## A target maximum zone-centre phonon frequency without LO shift among crystals of space group Cm

The question here is which of 10 crystals of space group Cm has a maximum zone-centre phonon frequency without LO shift of 389.97 cm⁻¹, within 10.00 cm⁻¹. The maximum zone-centre phonon frequency without LO shift is calculated for one candidate at a time with SevenNet-l3i5 in SevenNet.

As a starting point, the workflow draws on earlier calculations of the bulk modulus, listed here for every candidate.

```
candidate    bulk modulus (GPa)
InB4Sb5                      64
LuGa2InO6                   115
Zn6Al3GaO12                 164
AlGa2As2P                    67
Si5Ge3Sn4                    55
TaReAs3                     114
RuTeS                        82
TaW3Si5                     215
Cr3WMo2N6                   267
MgZn4O5                     129
```

Since, among crystals of space group Cm, the maximum zone-centre phonon frequency without LO shift has mostly been higher where the bulk modulus is higher, the workflow takes this into account when choosing the next candidate. The first candidate is AlGa2As2P, whose maximum zone-centre phonon frequency without LO shift comes out as 403.91 cm⁻¹. This is too high, so the next candidate should have a lower bulk modulus. The choice is InB4Sb5, whose bulk modulus is 64 GPa, and it gives 535.18 cm⁻¹. Contrary to the rule of thumb, InB4Sb5 lands further from the target, so the bulk modulus cannot be the only factor. The search goes on. With the last result too high, Si5Ge3Sn4 is chosen next for its lower bulk modulus of 55 GPa. Its calculation gives 388.66 cm⁻¹. The result matches the target of 389.97 cm⁻¹ within the tolerance, so the search stops with this crystal.